Here the task is to pick, out of 16 crystals that contain aluminium, one whose transverse speed of sound is 3.02 km/s, within 0.09 km/s. Each candidate is run separately with PBEsol in VASP. Below is the mean atomic mass of each candidate, which is known in advance.

```
candidate       structure  mean atomic mass (u)
AlGaCu       half-Heusler                    53
GaAl3As4             Pmm2                    56
Al4SbAs3             P3m1                    57
Al2TeC              P-4m2                    48
Al4RuOs3            Im-3m                    97
Al2Ru              I4/mmm                    52
AlIn4N5              C2/m                    56
AlGaAg2Se4            I-4                    79
ScAl2InO6              R3                    31
AlIn2As2P            Imm2                    73
AlGa2Sb2As           Imm2                    81
Al2Ga2GeO8           C2/m                    30
Li4Al4Si3Ge         P-43m                    24
Al2Ga2BiSb3          Pmm2                    96
Ca2TaAlO6          P4/mmm                    38
Li2Al2SiGe          P-4m2                    28
```

Among crystals that contain aluminium, a higher mean atomic mass mostly goes with a lower transverse speed of sound, at least in earlier results. That is a useful guide here.

I began with Al2Ga2GeO8 and got a transverse speed of sound of 4.31 km/s.

Since the result is above the target, I picked Al4SbAs3, with a higher mean atomic mass of 57 u, and got 2.99 km/s.

It falls within the tolerance, so the crystal has been found.